We look for a crystal with a mean nearest-neighbour distance of 2.177 Å, give or take 0.030 Å, among 13 crystals that contain germanium. The mean nearest-neighbour distance is computed for one candidate after another, with rev-vdW-DF2 in CP2K.

Below is the mean atomic mass for all candidates, known before the search starts.

\begin{tabular}{lr}
\hline
candidate & mean atomic mass (u) \\
\hline
TiGeSb (P4/nmm) & 80.8 \\
GeSn5C4 (R3m) & 71.4 \\
Ge2BiSbTe5 (R3m) & 123.8 \\
Si3Ge5 (P3m1) & 55.9 \\
PdPt3Si3Ge (Pm) & 106.1 \\
BaAlGe (P-6m2) & 79.0 \\
Hf2SiGe (Pmmm) & 114.4 \\
Ge8Se7S (Pm) & 72.9 \\
LaIrGe3 (I4mm) & 109.8 \\
TaSi5Ge3C3 (P3m1) & 47.9 \\
Ge2As2Te5 (P-3m1) & 103.7 \\
Co2Ge (P6\_3/mmc) & 63.5 \\
HgGeB2C (Pmn2\_1) & 61.4 \\
\hline
\end{tabular}

Past results for crystals that contain germanium point the way: a higher mean atomic mass has mostly come with a larger mean nearest-neighbour distance, and the choice follows from that.

Our first calculation is for Co2Ge and gives 2.373 Å.

The result is too high, so the next mean atomic mass should be lower. TaSi5Ge3C3 has 47.9 u. It gives 2.167 Å.

With that, the crystal we were after is found, after two runs.